Using PBE in VASP 6.6.1, we look for the strain along [100] under uniaxial stress that gives CsCrP2Te7 (C2) a mean nearest-neighbour distance of 2.660 Å, within 0.001 Å. For this question the available settings are -2, -1, 0, +1 and +2 %, and the answer must be drawn from among them.

A first calculation at 0 % yields 2.666 Å. It helps here to recall that stretching a crystal usually moves its atoms apart. The value obtained so far is too high, so the next run uses −2 %, on the side this indicates, and yields 2.660 Å. This lies within the tolerance of the target, so the search ends after two runs.